This example shows how to search for the biaxial strain in the (001) plane that brings the volume per atom of ZrGe3O8 (C222) to 11.85 Å³, within 0.01 Å³. Each run is a PET-OMat-S calculation in UPET 0.3.1. Runs are possible at -0.5, 0, +0.5 and +1 %, and at no other settings in between or beyond these.

At 0 %, the first run comes out at 11.79 Å³. With the value currently too low, we can use the fact that stretching a crystal usually gives it more volume. This points us to +0.5 %, which gives 11.85 Å³. That falls within the tolerance, and the search is complete.